Which of 13 crystals that contain oxygen has a Debye temperature of 527.6 K, within 20.0 K? We calculated the Debye temperature for one candidate at a time with r2SCAN+D3(BJ)-ATM in the unnamed code. The table gives the volume per atom of each candidate, taken from earlier calculations.

```
candidate           volume per atom (Å³)
SrCaHf2O6 (Cmmm)                  13.270
LaTaGe2O8 (I-4m2)                 12.601
Al2O3 (R-3c)                       8.446
Ba2NbAlO6 (P4/mmm)                12.790
ZrHfO4 (Cmmm)                     12.657
GeO2 (rutile)                      9.259
MgZnAl4O8 (F-43m)                  9.368
ZrSi3O8 (P2/m)                     8.935
SnSiO4 (F-43m)                    22.146
Li3Al2GaO6 (C2/m)                  8.190
Si3SnO8 (Immm)                     8.809
KBa4P3O (I4/mcm)                  29.123
ScAlO3 (R3c)                       9.687
```

The choice is guided by earlier results for crystals that contain oxygen: in these, a larger volume per atom usually comes with a lower Debye temperature.

1. We began with ScAlO3, which gives 808.3 K.
2. The result is above the target, so we moved to SrCaHf2O6, whose volume per atom is larger at 13.270 Å³. It gives 533.1 K.

This is the crystal sought, so the search ends here.